The aim is to identify, among 12 crystals of space group P2/m, a crystal with a Young's modulus within 10 GPa of 409 GPa. The Young's modulus is obtained with PET-MAD-S 1.6 in UPET for a single candidate at a time. Listed below is the volume per atom of each candidate, as found in earlier calculations.

| candidate | volume per atom (Å³) |
|---|---|
| TiTaNb2C4 | 11.0 |
| Ta5W3 | 17.1 |
| NbVMo2O8 | 10.8 |
| AlSbP2Br2 | 24.1 |
| LaLuF6 | 15.7 |
| Zr3Hf3CN5 | 12.1 |
| MgNbMo2 | 16.8 |
| YScAl2N4 | 10.6 |
| WGe4PbO8 | 16.0 |
| Cd4Te2SeS | 24.8 |
| Ti2TaNbN4 | 10.1 |
| TaMo3N4 | 10.2 |

The choice follows a trend seen in earlier results for crystals of space group P2/m, in which a larger volume per atom mostly goes with a lower Young's modulus.

The first candidate is AlSbP2Br2, for which the Young's modulus comes out as 60 GPa.

A smaller volume per atom is called for, as the last value was too low. For TiTaNb2C4, with a volume per atom of 11.0 Å³, the calculation gives 402 GPa.

The search thus ends with this crystal, whose value matches the target of 409 GPa within the tolerance.